We look for a band gap of 3.00 eV, within 0.10 eV, among 11 crystals that contain zinc. Each candidate gets its own HSE06@PBE calculation in GPAW. These calculations start from structures already relaxed with PBEsol.

The following table gives the mean atomic mass, known in advance, for all candidates:

```
candidate,structure,mean atomic mass (u)
Sr2ZnWO6,P2_1/c,52.0
MgZnHg2Te4,Pmm2,125.2
MgZn5Te3S3,P3m1,69.2
ZnAlPS,R3m,38.8
Zn6Cd2Se3S5,P3m1,63.4
Zn2BeSe3,I-4m2,62.8
Zn2TeSe,Pmn2_1,84.3
SrZnNF,P4/nmm,46.5
Ca2Zn2SO3,Pmm2,36.4
Mg4ZnO5,C2/m,24.3
Zn3CdSe4,Amm2,78.1
```

Earlier results for crystals that contain zinc show that a higher mean atomic mass mostly goes with a smaller band gap. This guides the choice among these candidates.

The search begins with Zn2TeSe. The result is 1.74 eV. The value falls short. A lower mean atomic mass should help, so Zn2BeSe3 (62.8 u) is next. It gives 3.06 eV. This crystal meets the target. No further candidates are needed.